Candidates from a set of 13 crystals that contain oxygen are calculated in turn, with PBEsol in the unnamed plane-wave code, until one has a minimum direct gap within 0.1 eV of 1.1 eV. For each candidate, the formation energy is already available from previous calculations.

\begin{tabular}{lrr}
\hline
candidate & structure & formation energy (eV/atom) \\
\hline
Cu4SO & P-43m & -0.212 \\
CdTiO3 & R3c & -2.313 \\
TiPb2O6 & C222 & -1.300 \\
ZrSiO4 & P-4m2 & -2.661 \\
SnSiO4 & F-43m & -2.008 \\
CsKTl2O2 & P-1 & -0.973 \\
NaMgBO3 & C2/c & -2.448 \\
TaAlO4 & Pbcn & -2.996 \\
Zr3HfO8 & C222 & -3.485 \\
TeSO6 & R-3 & -0.670 \\
Nb2ZnCdO7 & Imma & -2.110 \\
Si3GeO8 & P-4m2 & -2.503 \\
HfTi3O8 & C222 & -3.216 \\
\hline
\end{tabular}

Earlier results for crystals that contain oxygen show that those with a higher formation energy mostly have a smaller minimum direct gap. This guides the choice. The first candidate is TeSO6. Its minimum direct gap comes out as 1.5 eV. A value above the target calls for a higher formation energy. The choice is Cu4SO, whose formation energy is −0.212 eV/atom, and its result is 1.1 eV. The result matches the target of 1.1 eV within the tolerance. This crystal is the one looked for.